We want to know at which biaxial strain in the (001) plane the band gap of Si5GeN8 (Pm) reaches 4.01 eV, within 0.02 eV. We answer this with AM05 calculations in VASP 6.6.1. Before these calculations, all structures were relaxed with a different method, PBE. Runs are available at -1.5, -0.75, 0, +0.75 and +1.5 % and at no other settings.

The search opens with a run at 0 %, which gives 3.91 eV. The result is too low, but a single run says nothing about which way to go. A second run at -1.5 % gives 4.05 eV. A straight line through the last two runs reaches the target at about -1.07 %. The nearest available setting is -0.75 %, which gives 4.00 eV. With this result inside the tolerance, we stop after three runs.